# Searching crystals that contain ruthenium for a given maximum zone-centre phonon frequency without LO shift

We look among 15 crystals that contain ruthenium for one whose maximum zone-centre phonon frequency without LO shift is 127.6 cm⁻¹, to within 20.0 cm⁻¹. Each candidate is calculated separately with GFN1-xTB in tblite 0.8.0.

For every candidate, the volume per atom is available from earlier calculations. They are listed below.

```
candidate       volume per atom (Å³)
Ru11W (R32)                     14.3
RhRu11 (Amm2)                   14.1
IrRu3O8 (C2/m)                  10.8
RuO2 (rutile)                   10.6
IrRu3O8 (P2/m)                  10.8
NbRu3O8 (R-3)                    9.9
NbRu3O8 (Cmmm)                  10.7
PtRu7 (Fmm2)                    14.5
TaRu11 (R32)                    14.1
IrRu3O8 (Cmmm)                  10.8
NiRu7 (Im-3m)                   14.7
Ru3PbO8 (Cmmm)                  11.6
NiRu11 (P-6m2)                  14.0
NbRu11 (R32)                    14.3
Ru3PbO8 (C2/m)                  11.8
```

Earlier results on crystals that contain ruthenium link the two properties. Where the volume per atom is larger, the maximum zone-centre phonon frequency without LO shift is mostly lower, and this guides which candidate to try. We start with Ru3PbO8 (C2/m), which gives 633.4 cm⁻¹. Too high. So next a crystal with a larger volume per atom: NiRu7, whose volume per atom is 14.7 Å³. It gives 128.8 cm⁻¹. That settles it. This crystal is the one looked for.